At which biaxial strain in the (0001) plane does the mean nearest-neighbour distance of Ga2Ge2Te5 (R3m) reach 2.794 Å, within 0.001 Å? Calculations with LDA in SIESTA answer this. Runs can only be done at -0.75, 0, +0.75 and +1.5 %. Nothing in between is available.

A first run at 0 % gives a value of 2.785 Å. The value so far is too low. Since stretching a crystal usually moves its atoms apart, the next run moves to +0.75 %, which gives 2.793 Å. This lies within the tolerance, and the search ends.